At which biaxial strain in the (0001) plane does the strain normal to the plane of NaS (P-62m) come to -0.486 %, within 0.050 %? This is determined here by calculations with PBE, carried out in VASP. Only the settings -2, -1, +1 and +2 % were available for the runs.

At +1 %, the first calculation gives a value of -0.327 %. At this point the result is too high. It is known that a crystal that is stretched in a plane usually gets thinner across it. This points the search toward +2 %, where the value is -0.602 %. Both neighbouring settings, +1 % and +2 %, miss the tolerance, although the target of -0.486 % lies between their results. The search therefore reports +2 % as the closest, with -0.602 %. Interpolating linearly between the two results gives an estimate of about +1.6 %.